One of 13 films with (11-20) faces with an electron affinity of 4.585 eV, within a tolerance of 0.100 eV, is sought. The candidates are calculated in turn with HSEsol, using VASP. Relaxation of the crystal structures had been carried out with PBEsol before the present calculations were made. For each candidate, the band gap has already been calculated. The values are given below.

<table>
<tr><th>candidate</th><th>crystal structure</th><th>film</th><th>band gap (eV)</th></tr>
<tr><td>MgZn2S3(11-20)</td><td>R3m</td><td>7.7 Å</td><td>4.0</td></tr>
<tr><td>KNaI2(11-20)</td><td>R-3m</td><td>7.1 Å</td><td>4.2</td></tr>
<tr><td>CdPbTeSe(11-20)</td><td>R3m</td><td>6.4 Å</td><td>2.2</td></tr>
<tr><td>ZnHgS2(11-20)</td><td>P3m1</td><td>3.9 Å</td><td>3.2</td></tr>
<tr><td>ScZnAlO4(11-20)</td><td>R3m</td><td>4.9 Å</td><td>4.0</td></tr>
<tr><td>Al2InAsP2(11-20)</td><td>P3m1</td><td>6.0 Å</td><td>1.1</td></tr>
<tr><td>AlGaPN(11-20)</td><td>P3m1</td><td>7.0 Å</td><td>2.1</td></tr>
<tr><td>CuScO2(11-20)</td><td>–</td><td>10 Å, Sc at the surface</td><td>3.6</td></tr>
<tr><td>Ga3SbAs2(11-20)</td><td>P3m1</td><td>4.1 Å</td><td>1.9</td></tr>
<tr><td>AlBSbAs(11-20)</td><td>R3m</td><td>3.8 Å</td><td>1.9</td></tr>
<tr><td>Hg2SeS(11-20)</td><td>P3m1</td><td>8.5 Å</td><td>1.6</td></tr>
<tr><td>Pb5Te4Se(11-20)</td><td>R-3m</td><td>4.5 Å</td><td>1.6</td></tr>
<tr><td>Al2CS(11-20)</td><td>R3m</td><td>3.4 Å</td><td>2.6</td></tr>
</table>

Among films with (11-20) faces, earlier results indicate that the electron affinity is mostly smaller where the band gap is larger. The candidates are selected with this in mind. For the first candidate, Ga3SbAs2(11-20), the calculation gives 3.608 eV. A crystal with a smaller band gap is needed because the last value is too low. The choice falls on Al2InAsP2(11-20) (band gap 1.1 eV), which gives 4.841 eV. The value is too high. The next candidate is therefore Hg2SeS(11-20), whose band gap is larger, at 1.6 eV, and for which 4.566 eV is obtained. This crystal is therefore the one that was sought, and the search ends.